**The lattice parameter a of Sn2SbCl (R-3m) as a function of share of Cl replaced by Br**

The question considered here is the share of Cl replaced by Br at which Sn2SbCl (R-3m) attains a lattice parameter a of 4.498 Å, with a tolerance of 0.002 Å. Calculations with MACE-MPA-0, carried out in MACE, are used to answer it. Calculations are available only at 0, 25, 50, 75 and 100 %.

The search begins at 0 %, where the result is 4.473 Å. A value that is too low at the very edge of the range leaves only one direction open. Accordingly, 25 % is tried next, with a result of 4.481 Å. The last two results, joined by a straight line, point to about 78 %. The nearest available setting is used, at 75 %, and gives 4.497 Å. This satisfies the tolerance. The search therefore ends, having required three runs in total.

All runs are listed in the following table in the order of their execution.

```
share replaced (%)  a (Å)
0                   4.473
25                  4.481
75                  4.497
```